### Finding the biaxial strain in the (001) plane that gives Zn10TeSe8S (Cm) a chosen mean nearest-neighbour distance

Here we look for the biaxial strain in the (001) plane at which the mean nearest-neighbour distance of Zn10TeSe8S (Cm) equals 2.416 Å, within 0.001 Å, based on PBE+D3(BJ) calculations in SIESTA. Runs are available only at the following settings: -3, -2, -1 and 0 %.

A first run at 0 % yields 2.431 Å. Going to −2 % is the natural next step, because the value is too high and stretching a crystal usually moves its atoms apart. The run at −2 % gives 2.416 Å. This is close enough to 2.416 Å, so no further runs are needed.